### Determination of the strain along [010] under uniaxial stress required for a target transverse strain in MgCd2Se3 (Cmc2_1)

The aim was to identify the strain along [010] under uniaxial stress at which MgCd2Se3 (Cmc2_1) has a transverse strain of 0.37 %, within 0.03 %. To this end, r2SCAN calculations were carried out with VASP. The available settings are restricted to -1, -0.5, +0.5 and +1 %.

The first calculation, performed at -0.5 %, yielded 0.18 %. The value obtained so far was too low. Since a crystal that is stretched in one direction usually shrinks across it, the search moved to -1 %, which gave 0.36 %. This result agrees with the target within the tolerance, so that no further runs were required.